For YScIn2N4 (Cm), the aim was to find the biaxial strain in the (100) plane at which the strain normal to the plane came to 1.102 %, to within 0.100 %. This was done by calculations with PBE, using VASP 6.6.1. Calculations could be performed at -2, -1, +1 and +2 %, and at these settings alone.

The search began at +1 %, where the value came out at -0.510 %.

Because a crystal that is stretched in a plane usually gets thinner across it, and the value up to this point was too low, -1 % was taken as the next setting. It yielded 0.515 %.

A straight line through the last two runs reached the target at about -2.1 %. The nearest available setting was -2 %, which gave 1.036 %.

This lay within the tolerance of the target, and the search ended there after three runs.